InBiS2 (P-6m2): finding the pressure that gives a chosen mean nearest-neighbour distance

We want to find the pressure at which InBiS2 (P-6m2) has a mean nearest-neighbour distance of 2.58 Å, allowing a tolerance of 0.01 Å. The calculations use PBEsol in VASP. The calculations are restricted to the following settings: 0, 1.5, 3 and 6 GPa.

At 0 GPa, the starting point, the result is 2.71 Å. With the value too high, the choice of the next setting follows from the fact that pressure usually brings the atoms closer together. Accordingly, 1.5 GPa is tried next, and it yields 2.67 Å.

Based on a linear estimate through the last two runs, the target should lie at about 4.9 GPa. At 6 GPa, the nearest available setting, the result is 2.58 Å. This lies within the tolerance, which completes the search.